# Searching crystals with the rutile structure for a target lattice parameter a

Calculations with PET-OMat-S in UPET 0.3.1 are run on one candidate at a time to find which of 13 crystals with the rutile structure has a lattice parameter a of 4.49 Å, within 0.05 Å.

The following table lists the candidates together with their mean atomic masses, which were available beforehand.

<table>
<tr><th>candidate</th><th>mean atomic mass (u)</th></tr>
<tr><td>MgO2</td><td>18.77</td></tr>
<tr><td>VF2</td><td>29.65</td></tr>
<tr><td>MgF2</td><td>20.77</td></tr>
<tr><td>ReO2</td><td>72.74</td></tr>
<tr><td>TiO2</td><td>26.62</td></tr>
<tr><td>MnF2</td><td>30.98</td></tr>
<tr><td>CaSi2</td><td>32.08</td></tr>
<tr><td>CoGe2</td><td>68.06</td></tr>
<tr><td>SnO2</td><td>50.24</td></tr>
<tr><td>BiO2</td><td>80.33</td></tr>
<tr><td>SiO2</td><td>20.03</td></tr>
<tr><td>MgH2</td><td>8.77</td></tr>
<tr><td>MgC2</td><td>16.11</td></tr>
</table>

Earlier results for crystals with the rutile structure show that those with a higher mean atomic mass mostly have a larger lattice parameter a, and this guided the choice of candidates. Calculating SnO2 first yields a lattice parameter a of 4.84 Å. The result is too high. A crystal with a lower mean atomic mass is chosen next, namely CaSi2, with 32.08 u, and the calculation gives 5.61 Å. Contrary to the rule of thumb, CaSi2 took the value further from the target. The mean atomic mass evidently does not decide the outcome by itself, and the search goes on. To bring the value down, the search turns to MgH2, which has a lower mean atomic mass of 8.77 u. Its result is 4.51 Å. This crystal is therefore the one the search was looking for, found after three runs.